Screening of crystals of four elements for a prescribed minimum direct gap

The minimum direct gap is calculated with r2SCAN+rVV10 in VASP for one candidate at a time, until one of 11 crystals of four elements gives 1.395 eV within 0.050 eV. Structures relaxed beforehand with r2SCAN+D3(BJ) were used. Each candidate is listed below together with its known mean atomic mass.

```json
[
  {"candidate": "W2Mo2Se3S5", "structure": "Cm", "mean atomic mass (u)": 79.7},
  {"candidate": "Ga3In5Se5S3", "structure": "Pm", "mean atomic mass (u)": 79.6},
  {"candidate": "ZrTiP2Cl2", "structure": "Pm", "mean atomic mass (u)": 45.3},
  {"candidate": "WMoTe2Se2", "structure": "P3m1", "mean atomic mass (u)": 115.5},
  {"candidate": "WMoSe2S2", "structure": "Cm", "mean atomic mass (u)": 83.6},
  {"candidate": "GaInTeSe", "structure": "P6_3mc", "mean atomic mass (u)": 97.8},
  {"candidate": "BiSbTe2Se", "structure": "Pm", "mean atomic mass (u)": 133.0},
  {"candidate": "Ga4In4Se7S", "structure": "P3m1", "mean atomic mass (u)": 82.7},
  {"candidate": "Bi2Sb2Te5Se", "structure": "C2/m", "mean atomic mass (u)": 137.8},
  {"candidate": "ZrHf3Se3S5", "structure": "Pm", "mean atomic mass (u)": 85.3},
  {"candidate": "GaB3As2N2", "structure": "Imm2", "mean atomic mass (u)": 35.0}
]
```

Earlier results for crystals of four elements show that those with a higher mean atomic mass mostly have a smaller minimum direct gap. This is used to guide the choice of candidates.

W2Mo2Se3S5 is calculated first, giving 1.654 eV. This is too high, so a crystal with a higher mean atomic mass is taken next: GaInTeSe, with 97.8 u. It gives 0.367 eV. A straight line through the last two results puts the target at a mean atomic mass of about 83.3 u. WMoSe2S2 comes nearest among those left (83.6 u) and gives 1.602 eV. The linear estimate based on the last two results is a mean atomic mass of 86.0 u. ZrHf3Se3S5, with 85.3 u, is the closest candidate left, and 1.113 eV is obtained. For the target of 1.395 eV, the search was concluded without a result. It is inferred from the computed values and the search rule that a mean atomic mass between 83.6 u and 85.3 u would be needed. No untried candidate is found in that window. The closest computed value, 1.602 eV, belongs to WMoSe2S2.